We look for the strain along [001] under uniaxial stress that brings the volume per atom of Al2GaInN4 (Cm) to 12.12 Å³ (tolerance 0.01 Å³), calculating with PET-MAD-S 1.6 in UPET 0.3.1. Only a fixed set of settings can be run here: 0, +1.5, +3 and +4.5 %.

A first run at +3 % comes out at 12.03 Å³.

We are too low at the moment. Since stretching a crystal usually gives it more volume, +4.5 % is the sensible next step. It comes out at 12.12 Å³.

That matches 12.12 Å³ within the tolerance, so no more runs are needed.